We run GPAW with GLLB-SC on Se (P3_221) and change the strain along [11-20] under uniaxial stress until the minimum direct gap lands on 1.041 eV, within 0.006 eV. We take the crystal structures as relaxed beforehand with PBE+D3(BJ), and compute everything here on top of them. Here the calculations cover -0.8, 0, +0.8 and +1.6 % and no other settings.

We begin with 0 %, which gives 0.972 eV. That lands below the target. To see which way to go, we run a second time at −0.8 % and get 0.920 eV. We take a linear estimate through the last two runs: about +1.06 %. The nearest available setting, +0.8 %, gives 1.000 eV. A straight line through the last two runs hits the target at about +1.62 %. The nearest setting we can use is +1.6 %, and it gives 1.040 eV. That is within the tolerance, so we stop here after four runs.